## Determination of the pressure that sets the density of CuAg5As2S8 (C2)

Calculations with SevenNet-0 in SevenNet determine which pressure brings the density of CuAg5As2S8 (C2) to 4.716 g/cm³, within 0.009 g/cm³. The settings at which a run can be performed are 0, 0.5, 1, 1.5 and 2 GPa, and no intermediate values are available.

Starting point: 0 GPa, with a result of 4.664 g/cm³.

So far the result is too low. It is known that pressure raises the density. The next setting is therefore 0.5 GPa, and it yields 4.711 g/cm³. With this result inside the tolerance of the target, the search is complete.